## Looking through crystals that contain nitrogen for a suitable mean nearest-neighbour distance

The task is to find which of 16 crystals that contain nitrogen comes to a mean nearest-neighbour distance of 1.80 Å, allowing 0.02 Å. The candidates are calculated with MS2 in VASP 6.6.1, one at a time.

The mean atomic mass of each candidate is already known and is listed in the table below.

| candidate | mean atomic mass (u) |
|---|---|
| Ti2NbCN2 (P3m1) | 38.11 |
| TiN (rock salt) | 30.94 |
| GaAlN2 (R3m) | 31.18 |
| Hf2SeN (Pmm2) | 112.49 |
| CrAlMo4N6 (R3) | 45.57 |
| Ge3N4 (P6_3/m) | 39.13 |
| Li2HfN2 (P-3m1) | 44.08 |
| GaN (rock salt) | 41.87 |
| NbCrN2 (P-6m2) | 43.23 |
| Hf2SN (Pmm2) | 100.76 |
| Hf2TeN (Pmm2) | 124.65 |
| YAl2N3 (P3m1) | 30.82 |
| Si3N4 (Fd-3m) | 20.04 |
| Hf3Si3N8 (R3) | 52.27 |
| HfTaVN3 (P3m1) | 75.40 |
| MoN (WC type) | 54.98 |

Among crystals that contain nitrogen, a higher mean atomic mass has mostly been found together with a larger mean nearest-neighbour distance in earlier results, so this helped decide which candidate to try next. The first candidate is MoN, and its mean nearest-neighbour distance comes out as 2.18 Å. This is too high, so the next candidate has a lower mean atomic mass: Si3N4, with 20.04 u. It gives 1.80 Å. With this value inside the tolerance, this crystal is the one that was looked for.